Our goal here is a density of 5.684 g/cm³ for Si2GeSnO8 (Pm), within 0.006 g/cm³. We vary the biaxial strain in the (100) plane and calculate each setting with r2SCAN in VASP. The settings we can actually compute are -2.25, -1.5, -0.75 and 0 %, and that is the full list.

We start at 0 % and get 5.643 g/cm³. Right now we are too low. Here the physics helps: stretching a crystal usually lowers its density. That points us to -1.5 %, which gives 5.724 g/cm³.

We take a linear estimate through the last two runs: about -0.76 %. The nearest available setting, -0.75 %, gives 5.683 g/cm³. That falls inside the tolerance around the target, and we are done after three runs.